# Finding the strain along [0001] under uniaxial stress that gives NiSb (NiAs type) a chosen Fermi velocity

At what strain along [0001] under uniaxial stress does the Fermi velocity of NiSb (NiAs type) reach 6.59 ×10⁵ m/s, to within 0.02 ×10⁵ m/s? We answer this with calculations using LDA in GPAW. Only the settings -2, -1, 0, +1 and +2 % are open to calculation, and no values in between can be tried.

Our first calculation is made at 0 %. It gives 6.33 ×10⁵ m/s. We are below the target, and one run cannot show the way. A second run, at +1 %, gives 6.46 ×10⁵ m/s. A straight line through the last two runs reaches the target at about +2.0 %. The nearest setting available is +2 %, which gives 6.59 ×10⁵ m/s. This meets the tolerance, and no further runs are needed.